We want the uniaxial stress of MgZnO2 (R-3m) at -2.57 GPa, within 0.50 GPa, and need the strain along [0001] under uniaxial stress that gets us there. Method: MACE-MPA-0, program: MACE. The available settings are limited to -2, -1, +1 and +2 %, and the answer must be sought among these.

The first run, at -2 %, gives -5.17 GPa.

The value so far is too low. Since more stretching needs more tensile stress, the next run uses -1 %, which gives -2.60 GPa. That matches -2.57 GPa within the tolerance. Search finished.